**The biaxial strain in the (0001) plane at which TaVN2 (P-6) reaches a target volume per atom**

Which biaxial strain in the (0001) plane yields a volume per atom of 10.483 Å³ (within 0.030 Å³) for TaVN2 (P-6)? We answer with PET-OMAD-S calculations in UPET 0.3.1. The set of possible settings consists of -2, -1, 0, +1 and +2 % and nothing in between.

The search begins at 0 %, which gives 10.331 Å³.

The current result is too low. We use the fact that stretching a crystal usually gives it more volume and choose +2 % as the next setting. This run gives 10.645 Å³.

A straight line through the last two runs reaches the target at about +1.0 %. The nearest available setting, +1 %, gives 10.488 Å³.

This matches the target 10.483 Å³ within the tolerance, so no further run is needed. The search uses three runs.